The aim was to find which of 14 films that contain antimony has a maximum atomic spin moment of 1.989 μB, within 0.100 μB. Candidates were calculated one after another using PBE in GPAW 26.7.0. The following table reports, for each candidate, the density of states near the Fermi level obtained in earlier calculations.

| candidate | crystal structure | film | DOS within 0.2 eV of the Fermi level (states/eV per atom) |
|---|---|---|---|
| Fe3Sb4As2(010) | – | 10 Å, As at the surface | 0.782 |
| TaCoSb(110) | half-Heusler | 4.2 Å | 0.631 |
| Fe2Sb3As(010) | – | 13 Å, As at the surface | 0.634 |
| Mn2BiSb(11-20) | P-6m2 | 4.2 Å | 0.699 |
| Fe3Sb4P2(010) | – | 10 Å, P at the surface | 0.639 |
| FeSb2(010) | – | 10 Å, Sb at the surface | 0.770 |
| MnNiSb(110) | half-Heusler | 8.3 Å | 0.332 |
| Mn3Pt5Re2Sb5(110) | – | 11 Å, Re at the surface | 0.496 |
| Fe2SnSb3(010) | – | 13 Å, Sn at the surface | 0.803 |
| CrSb(11-20) | NiAs type | 8.0 Å | 0.558 |
| CrSb2(101) | I4/mcm | 4.3 Å | 0.633 |
| Mn3Cu2Pt5Sb5(110) | – | 11 Å, Cu at the surface | 0.438 |
| TiMnSb2(11-20) | P-3m1 | 4.0 Å | 0.531 |
| Fe3Sn2Sb4(010) | – | 10 Å, Sn at the surface | 0.906 |

The search is guided by a trend seen in earlier results for films that contain antimony. In these, a higher density of states near the Fermi level is mostly accompanied by a smaller maximum atomic spin moment.

The first calculation, for Mn3Cu2Pt5Sb5(110), gave 3.846 μB. With the result above the target, we turned to Mn2BiSb(11-20), whose density of states near the Fermi level of 0.699 states/eV per atom is higher. It yielded 3.339 μB. To lower the result, the next candidate needed a higher density of states near the Fermi level. Fe3Sn2Sb4(010), with 0.906 states/eV per atom, gave 1.909 μB. It is therefore the crystal that was looked for. The search required three runs.